The question was which of 15 single layers had an effective hole mass of 1.2 mₑ, within 0.1 mₑ. The effective hole mass was calculated for one candidate at a time with PBEsol in Quantum ESPRESSO 7.5. Values of band gap from earlier calculations were available for all candidates and are given below.

| candidate | band gap (eV) |
|---|---|
| VReTe4 | 0.7 |
| GeSnBi4S8 | 0.5 |
| GeSn2Se3S3 | 0.6 |
| GaSBr | 1.4 |
| VReSe4 | 1.1 |
| Pb4TeSeS2 | 1.1 |
| VReS4 | 1.3 |
| GeSnBi4Se8 | 0.4 |
| Sc2Ge2S5 | 0.9 |
| ScBCO | 0.4 |
| Ge4TeSeS2 | 0.9 |
| Pb3SO6 | 2.7 |
| KBiCl4 | 2.7 |
| HfSn2Se3S3 | 0.4 |
| HgSbSe3 | 0.6 |

The search was guided by a trend seen earlier for single layers: where the band gap was larger, the effective hole mass was mostly larger as well.

1. For the first candidate, GeSnBi4Se8, the result was 0.5 mₑ.
2. The result was too low, so a crystal with a larger band gap was taken next: Sc2Ge2S5, whose band gap is 0.9 eV. It gave 1.0 mₑ.
3. To raise the value, Pb4TeSeS2 was calculated next, its band gap being 1.1 eV and thus larger. The result was 0.2 mₑ.
4. For Pb4TeSeS2, the result departed from the target in spite of its band gap, so the rule of thumb did not fully hold. A candidate with a larger band gap was needed because the result was too low. GaSBr, with 1.4 eV, gave 0.4 mₑ.
5. The value lay below the target, so Pb3SO6, with a larger band gap (2.7 eV), followed. It gave 1.2 mₑ.

This was the crystal sought, and the search ended after five runs.